## Crystals that contain oxygen screened for a target volume per atom

Task: among 12 crystals that contain oxygen, find one with a volume per atom of 13.46 Å³ ± 0.20 Å³. Candidates are calculated one by one with PBEsol in the unnamed plane-wave code.

The mean atomic mass, already known, is listed for each candidate:

```
candidate             mean atomic mass (u)
Sr2HfNbO6 (P4/mmm)                    54.3
BaTaAlPbO6 (F-43m)                    64.8
SiGeSn2O8 (Imm2)                      38.8
ZrHfGe2O8 (C222)                      45.2
La3ScTi2O9 (P4/mmm)                   46.8
Al11InO17 (P6_3/mmc)                  23.6
LaSO (Cmce)                           62.3
Sr2NiTeO6 (C2/m)                      45.8
ZrGeO4 (C2/m)                         38.0
ZnMoO4 (I4_1/a)                       37.6
ScGa2Cu3O6 (C2/m)                     39.3
SnO2 (P3_221)                         50.2
```

The selection was guided by earlier results for crystals that contain oxygen, according to which those with a higher mean atomic mass mostly have a larger volume per atom.

For SiGeSn2O8, taken first, the volume per atom is found to be 10.41 Å³.

To raise the value, Sr2HfNbO6 is calculated (mean atomic mass 54.3 u, higher): 13.40 Å³.

With this result the search ends, since this crystal is the one being looked for.